We require a crystal, from 11 films that contain zinc, whose work function is 4.073 eV (tolerance 0.040 eV). Each candidate is calculated in turn with the unnamed code at the r2SCAN level. Values of mean nearest-neighbour distance from earlier calculations are available for all candidates and are given here.

| candidate | crystal structure | film | mean nearest-neighbour distance (Å) |
|---|---|---|---|
| Zn2InTe3(001) | – | 9 Å, Zn at the surface | 2.817 |
| ZnCuAgPt(110) | – | 9 Å, Ag at the surface | 2.596 |
| Zn2Ag(10-10) | P6_3/mmc | 13.1 Å | 2.588 |
| ZnGaCuIr(100) | – | 10 Å, Cu at the surface | 2.539 |
| SrZnAu5(100) | – | 11 Å, Au at the surface | 2.798 |
| Sr3Zn3Au11Pt4(100) | – | 11 Å, Pt at the surface | 2.725 |
| Ca5Zn4Co6Si10(100) | – | 10 Å, Zn at the surface | 2.431 |
| MgZnO2(100) | Cmmm | 7.9 Å | 1.893 |
| SrZn2Ag(110) | P4/mmm | 4.9 Å | 2.814 |
| ScZnPd(100) | Cmcm | 8.5 Å | 2.647 |
| ZnCd3O4(010) | C2/m | 8.2 Å | 2.142 |

Earlier results for films that contain zinc show that those with a larger mean nearest-neighbour distance mostly have a smaller work function. This guides the choice of candidates. First candidate: Sr3Zn3Au11Pt4(100), giving a work function of 4.750 eV. The value exceeds the target. We therefore moved to SrZn2Ag(110), whose mean nearest-neighbour distance is larger at 2.814 Å, and obtained 3.034 eV. The last two results, joined by a straight line, point to a mean nearest-neighbour distance of about 2.760 Å. SrZnAu5(100), with 2.798 Å, is the closest remaining candidate and gives 4.528 eV. Outcome: no match found. The guiding rule, taken together with the results so far, places the mean nearest-neighbour distance of the required crystal between 2.798 Å and 2.814 Å. No untried candidate lies in that interval. Closest result recorded: SrZnAu5(100), with 4.528 eV.